## Searching crystals of space group C2/m for a wanted transverse speed of sound

Here is the question. Which of these 11 crystals of space group C2/m has a transverse speed of sound of 2.376 km/s, within 0.100 km/s? We calculate the transverse speed of sound one candidate at a time, with SevenNet-0 in SevenNet. The table below lists the mean nearest-neighbour distance for each candidate. These values come from earlier calculations.

```
candidate    mean nearest-neighbour distance (Å)
Mg4SiSnO8                                 1.9183
Hf2SiGeO8                                 1.8789
LuFeAg2O4                                 2.0868
Fe2CoNi3Pd2                               2.5395
Al5Ni3Cu2                                 2.4158
Si2GeSnO8                                 1.8413
Mg3Zn2O5                                  2.1295
Al2Ga2SiO8                                1.8301
ScTaO4                                    1.9510
HfTa2Nb4N7                                2.1932
Cu2AgPt                                   2.6610
```

We can lean on earlier results for crystals of space group C2/m. In those, the transverse speed of sound is mostly lower where the mean nearest-neighbour distance is larger. So we pick candidates with that in mind.

We calculate Al5Ni3Cu2 first and get 2.615 km/s. The value is above the target. Next comes a crystal with a larger mean nearest-neighbour distance: Fe2CoNi3Pd2, at 2.5395 Å. Its result is 2.315 km/s. That is close enough to the target. This crystal is the one, and it took two runs to find.